Here 11 crystals that contain indium are screened for a band gap of 2.2 eV, within 0.2 eV. The band gap of each candidate is computed separately with HSE06+D3(BJ)-ATM in the unnamed code. The structures were not relaxed at the level used here. They were relaxed beforehand with PBEsol.

For all candidates, the mean atomic mass is known in advance. It is listed in the following table.

\begin{tabular}{lrr}
\hline
candidate & structure & mean atomic mass (u) \\
\hline
In3Cu5O4 & Cm & 60.5 \\
ScGa2InO6 & R3 & 39.5 \\
Sc2AlIn3N6 & Cm & 45.4 \\
Al5In2Sb4AsP2 & Cm & 70.6 \\
GaIn3P4 & R3m & 67.3 \\
Ga4In4Bi4SbAs3 & R3m & 120.0 \\
InAlN2 & R3m & 42.5 \\
Ga2InP3 & I-4m2 & 57.9 \\
Ga2InAs3 & I-4m2 & 79.8 \\
Ga2InN3 & I-4m2 & 49.4 \\
Sc3InO6 & R3 & 34.6 \\
\hline
\end{tabular}

Among crystals that contain indium, a higher mean atomic mass mostly goes with a smaller band gap, as earlier results show. The search uses this to choose the next candidate. The first candidate, ScGa2InO6, gives 4.5 eV. The result is above the target. The next candidate, Al5In2Sb4AsP2, has a higher mean atomic mass of 70.6 u and gives 1.2 eV. A straight line through the last two points indicates a mean atomic mass of about 61.2 u, and In3Cu5O4, whose mean atomic mass of 60.5 u is the nearest among the rest, returns 0.0 eV. With In3Cu5O4, the search moved away from the target despite the rule of thumb. The mean atomic mass is only part of the picture. Being below the target, this calls for a candidate with a lower mean atomic mass. Sc2AlIn3N6, at 45.4 u, gives 2.3 eV. With this result, the target of 2.2 eV is met within the tolerance. The crystal sought has thus been found.